### Finding a wanted volume per atom among crystals of two elements

Target: a volume per atom of 11.5 Å³, within 0.6 Å³, among 9 crystals of two elements. Candidates are computed in turn with PBE+D3(BJ) in JDFTx 1.7.0.

The table gives the known mean atomic mass for every candidate.

| candidate | structure | mean atomic mass (u) |
|---|---|---|
| TiB2 | P6/mmm | 23.2 |
| Li2S | antifluorite | 15.3 |
| HfS2 | CdI2 type | 80.9 |
| TaS2 | CdI2 type | 81.7 |
| FeO | rock salt | 35.9 |
| AlNi | CsCl type | 42.8 |
| TiC | rock salt | 29.9 |
| SbAs | R3m | 98.3 |
| TiTe2 | CdI2 type | 101.0 |

Since a higher mean atomic mass has mostly meant a larger volume per atom for crystals of two elements in earlier results, the next candidate is picked by its mean atomic mass. The search starts with TiC, which gives 9.9 Å³. The result is too low. Next comes FeO, whose mean atomic mass is higher (35.9 u). It gives 9.8 Å³. FeO breaks the rule of thumb and moves away from the target. Since mean atomic mass is not all that counts, the search goes on. To go up, the next choice is HfS2, whose mean atomic mass of 80.9 u is higher. It gives 21.7 Å³. A straight line through the two latest results reaches the target at a mean atomic mass of about 42.3 u. Next is AlNi, the closest left at 42.8 u, giving 11.7 Å³. This crystal is the one the search was looking for.